Finding the biaxial strain in the (010) plane that gives Si7Ge (Cm) a chosen mean nearest-neighbour distance

This section follows a search for the biaxial strain in the (010) plane at which the mean nearest-neighbour distance of Si7Ge (Cm) equals 2.359 Å within 0.002 Å, using Tersoff in LAMMPS 22 Jul 2025. The calculations can only be run at the following settings: -1.6, -0.8, 0, +0.8 and +1.6 %.

The first run, at +0.8 %, gives 2.365 Å. Our current result is too high. We know from physics that stretching a crystal usually moves its atoms apart. This points to -0.8 % as the next setting, and the calculation gives 2.345 Å.

From a straight line through the two latest points, the target should lie near +0.32 %. The closest setting available, 0 %, yields 2.356 Å. The settings 0 % and +0.8 % are neighbours in the available range, and the target of 2.359 Å lies between their results, yet neither result falls within the tolerance. The closer of the two is 0 %, with 2.356 Å. A straight line between the two results reaches the target at about +0.27 %.